# The share of Al replaced by Ga at which AlTe (single layer) reaches a set electron affinity

The electron affinity of AlTe (single layer) depends on the share of Al replaced by Ga. The aim is a value of 2.86 eV, within 0.03 eV. The runs use PBE0@PBE in GPAW 26.7.0. The crystal structures had been relaxed with r2SCAN before these calculations. Calculations are available only at 0, 25, 50 and 75 %.

At 0 %, the first run gives 2.75 eV.

A value that is too low came from the first run. That run used a setting at the end of the range. The remaining candidates all lie on one side. 50 % comes next. The result is 3.03 eV.

A straight line through the last two runs reaches the target at about 20 %. The nearest available setting is 25 %. It gives 2.92 eV.

Between 0 % and 25 % there is no further setting. Their results enclose the target of 2.86 eV. Neither lies within the tolerance. 25 % is closest, with 2.92 eV. The target would be reached at about 16 % on a straight line.